Which of 14 films that contain yttrium has a surface energy of 0.4 J/m²? A deviation of up to 0.1 J/m² is accepted. The surface energy is computed with PET-OMat-S in UPET, for one crystal after another. The following table lists the mean nearest-neighbour distance of each candidate. These values come from earlier calculations.

```
candidate        crystal structure    film  mean nearest-neighbour distance (Å)
Y2GaInN4(11-20)               R-3m   5.0 Å                               2.1514
YTlGe(010)                    Cmcm   5.2 Å                               3.0344
YAlSi(110)                    Cmcm   7.5 Å                               2.6999
YTiSi(100)                  P4/nmm   4.0 Å                               2.6522
YVAl6(100)                    I4mm   8.0 Å                               2.7082
YNbN2(11-20)              P6_3/mmc   6.3 Å                               2.1364
YFe2B2(100)                 I4/mmm   3.6 Å                               2.0402
YIr2Si2(100)                I4/mmm   6.0 Å                               2.5084
YPb3(111)               Cu3Au type  11.3 Å                               3.2258
YCuAs2(100)                 P4/nmm   7.7 Å                               2.5606
YAl2GaN4(010)                 C2/m   4.6 Å                               2.0160
YAuGe(11-20)                P6_3mc   6.7 Å                               2.7595
YSc2InN4(100)                I-4m2   4.6 Å                               2.1906
YSc2N3(10-10)                P-3m1   8.5 Å                               2.1129
```

In earlier results for films that contain yttrium, the mean nearest-neighbour distance and the surface energy mostly move in opposite directions. Candidates with a larger mean nearest-neighbour distance are therefore expected to have a lower surface energy. This guides the choice.

YFe2B2(100) is calculated first. It gives 2.2 J/m².

The target is lower than this result. The next choice is YTlGe(010), whose mean nearest-neighbour distance is larger, at 3.0344 Å. It gives 0.9 J/m².

The value is too high. YPb3(111) is calculated next, because its mean nearest-neighbour distance of 3.2258 Å is larger. The result is 0.3 J/m².

The target of 0.4 J/m² is met by this crystal. The search stops after three runs.